Matching a desired Debye temperature among crystals of three elements

Which of 10 crystals of three elements has a Debye temperature of 171.98 K, within 20.00 K? To find out, the Debye temperature is calculated with LDA in SIESTA, one candidate at a time. Earlier calculations already provide the volume per atom of each candidate, listed in the table below.

\begin{tabular}{lrr}
\hline
candidate & structure & volume per atom (Å³) \\
\hline
KLiSe & P4/nmm & 22.545 \\
TaNbP2 & Imm2 & 15.263 \\
CsNa2Sb & Heusler & 30.255 \\
CoSiGe & P4/nmm & 13.299 \\
Cd4SO3 & Pm-3m & 13.995 \\
Mg3CuO4 & Pm-3m & 9.039 \\
Mg3Te2Se & P3m1 & 30.505 \\
CsCdCl3 & cubic perovskite & 27.117 \\
GaInAs2 & P3m1 & 25.187 \\
B2AsN & P-4m2 & 9.301 \\
\hline
\end{tabular}

Earlier results for crystals of three elements offer a useful guide: among them, a larger volume per atom mostly goes with a lower Debye temperature. That pattern shapes the choice of which candidate to try.

1. For CoSiGe, the first crystal tried, the result is 398.76 K.
2. That is too high, so the next candidate should have a larger volume per atom: KLiSe, with 22.545 Å³. It gives 289.01 K.
3. Being too high, the result points towards a larger volume per atom, so CsCdCl3 is tried next. Its volume per atom is 27.117 Å³, and it yields 231.70 K.
4. Since the value is above the target, the search moves to a crystal with a larger volume per atom, namely CsNa2Sb (30.255 Å³), which gives 174.75 K.

With that, the target of 171.98 K is met within the tolerance, and the search has found its crystal after four runs.